The aim is to find, among 11 crystals of space group Cm that contain oxygen, one whose effective electron mass is 0.54 mₑ within 0.07 mₑ. Candidates are done one at a time, with PBE in VASP. Earlier calculations give the band gap for each candidate. They are listed below.

```
candidate    band gap (eV)
Ge4SN4O               2.25
HfSnSO3               1.20
HfSnS3O               0.31
Ba2SrTi3O9            2.38
YSc3ZrHfO10           4.44
Tl6BiSbO6             1.32
BaSrTi2O6             2.33
Zr2Si2SO7             2.83
Al2Cd3SnO8            0.75
ZnBe5O6               4.05
ScBiO3                2.44
```

For crystals of space group Cm that contain oxygen, earlier results link band gap and effective electron mass. A larger band gap usually comes with a larger effective electron mass. The next candidate is chosen on this basis.

First comes HfSnSO3, with an effective electron mass of 0.34 mₑ. The value is too low. So the next pick is Tl6BiSbO6, whose band gap is larger, at 1.32 eV. It gives 0.52 mₑ. Its value meets the target of 0.54 mₑ. This is the crystal that was looked for.